Crystals of two elements screened by minimum direct gap

The task: among 11 crystals of two elements, find one whose minimum direct gap is 2.265 eV, within 0.100 eV. We run SCAN in VASP 6.6.1 for one crystal at a time. The geometry of each crystal was relaxed earlier, using rev-vdW-DF2.

Each candidate comes with a known mean atomic mass, listed here:

| candidate | structure | mean atomic mass (u) |
|---|---|---|
| ClF3 | Cmc2_1 | 23.1 |
| WTe2 | R3m | 146.3 |
| MoTe2 | R3m | 117.0 |
| WSe2 | P6_3/mmc | 113.9 |
| BN | P6_3/mmc | 12.4 |
| HfCl4 | P2/c | 64.1 |
| FeTe2 | Pnnm | 103.7 |
| MoO3 | Cmcm | 36.0 |
| SnO | Pmn2_1 | 67.4 |
| MoSe2 | R3m | 84.6 |
| WTe2 | P6_3/mmc | 146.3 |

Among crystals of two elements, a higher mean atomic mass mostly goes with a smaller minimum direct gap, according to earlier results. That helps us pick the next candidate. First up is HfCl4, with a minimum direct gap of 4.330 eV. Too high. The next candidate should have a higher mean atomic mass. We choose WTe2 (R3m), whose mean atomic mass is 146.3 u, and get 1.187 eV. A linear estimate through the last two points gives a mean atomic mass of about 118.1 u. Among the remaining crystals, MoTe2 is nearest (117.0 u). We get 1.197 eV. We are below the target. So we look for a lower mean atomic mass. SnO, at 67.4 u, gives 2.310 eV. It meets the target within the tolerance. We have found our crystal.